The lattice parameter a of V2Ni (antifluorite) as a function of pressure

The task is to find the pressure at which V2Ni (antifluorite) has a lattice parameter a of 5.4744 Å, to within 0.0060 Å. Calculations with PBE, run in CP2K, are used for this. Only the settings 0, 3, 6 and 12 GPa can be computed.

A first calculation at 0 GPa gives 5.5934 Å. So far the value is too high. It is known that pressure usually shortens the lattice parameters. The search therefore moves to 6 GPa, with the result 5.5273 Å. A straight line through the last two points puts the target near 10.8 GPa. We run at 12 GPa, the nearest available setting, and obtain 5.4703 Å. This agrees with the target of 5.4744 Å to within the tolerance, which ends the search after three runs.